Adjusting biaxial strain in the (0001) plane to reach a chosen minimum direct gap in Mg4As2O9 (P-3c1)

The aim of this search is to find the biaxial strain in the (0001) plane at which the minimum direct gap of Mg4As2O9 (P-3c1) reaches 5.284 eV, within 0.020 eV. Each setting is checked by a calculation with HSE06+D3(BJ) in the unnamed code. Structural relaxation was carried out earlier with PBE, and the relaxed structures served as input for these calculations. No runs can be made between the listed settings, which are -3.6, -2.4, -1.2 and 0 %.

At 0 %, the starting point, the result is 4.936 eV. With the starting setting at the edge of what is available and its result below the target, the search can only proceed in one direction. It moves to -2.4 %, where the calculation returns 5.194 eV. A linear estimate based on the last two runs gives about -3.2 %, and the run at the nearest available setting, -3.6 %, results in 5.288 eV. At -3.6 %, the value of 5.288 eV satisfies the target, so the search stops here after three runs.